# Target transverse speed of sound in crystals that contain tin

Task: find which of 14 crystals that contain tin has a transverse speed of sound of 3.104 km/s, within 0.070 km/s. Transverse speed of sound calculated one candidate at a time with MACE-MPA-0 in MACE.

Known values of volume per atom from previous calculations, per candidate:

\begin{tabular}{lrr}
\hline
candidate & structure & volume per atom (Å³) \\
\hline
ZrSiGeSnO8 & P1 & 20.6 \\
Sn8Pb2Te8SeS & Cmmm & 31.9 \\
CdSnO3 & Pca2\_1 & 12.9 \\
InAgSn2 & P-6m2 & 27.1 \\
Sn3Se2S & P-3m1 & 26.8 \\
Cu4PdSn & C2 & 14.1 \\
Mg2TiSnO6 & R3 & 11.2 \\
MgSnAsP & R3m & 27.0 \\
La3Rh3SnSb2 & Amm2 & 23.3 \\
ZnCdSn4O10 & Amm2 & 14.1 \\
NiCuAuSn & Pmn2\_1 & 15.5 \\
Sn4Se7S & R3m & 27.4 \\
Si9SnC2 & P3 & 17.5 \\
Ca3Ti2SnO9 & Amm2 & 15.4 \\
\hline
\end{tabular}

Guide for the search: in earlier results for crystals that contain tin, transverse speed of sound mostly falls as volume per atom rises, a larger volume per atom going with a lower transverse speed of sound.

Sn3Se2S first. Result 1.870 km/s. Below target, so smaller volume per atom next: Ca3Ti2SnO9, volume per atom 15.4 Å³, gives 3.073 km/s. That meets the target of 3.104 km/s, so this crystal is the one looked for. Stopped after two runs.